# Selection of a crystal by formation energy from crystals that contain boron

To find which of 8 crystals that contain boron reaches a formation energy of -0.261 eV/atom to within 0.040 eV/atom, candidates were calculated in turn using LDA as implemented in CP2K. For each candidate, the volume per atom had already been calculated. These values are as follows.

\begin{tabular}{lr}
\hline
candidate & volume per atom (Å³) \\
\hline
Al3B5Sb8 (Pm) & 20.7 \\
InB5As6 (Amm2) & 19.1 \\
InBAsP (P3m1) & 18.7 \\
B4SbAsP2 (Cm) & 13.2 \\
Sc6TlSnB2 (Fm-3m) & 19.0 \\
ScB2C2 (P4/mbm) & 8.6 \\
Ga2B2AsN3 (P-6m2) & 13.5 \\
GaB2N3 (C2/m) & 10.3 \\
\hline
\end{tabular}

Earlier results for crystals that contain boron show that those with a larger volume per atom mostly have a higher formation energy, and this trend guided the choice.

The first candidate is Al3B5Sb8, whose formation energy comes out as 0.475 eV/atom. Since the value exceeds the target, the next candidate is Ga2B2AsN3, whose volume per atom is smaller at 13.5 Å³. Its result is 0.128 eV/atom. This is too high, so a crystal with a smaller volume per atom is taken next: GaB2N3, with a volume per atom of 10.3 Å³. It gives -0.943 eV/atom. A straight line through the last two results puts the target at a volume per atom of about 12.3 Å³. Of the remaining candidates, B4SbAsP2 comes closest with 13.2 Å³, and it gives -0.058 eV/atom. The search ended without a match. Taken together, the results and the rule that guided the search place the sought crystal at a volume per atom between 10.3 Å³ and 13.2 Å³, yet none of the remaining candidates falls within that interval. The closest value obtained was that of B4SbAsP2, at -0.058 eV/atom.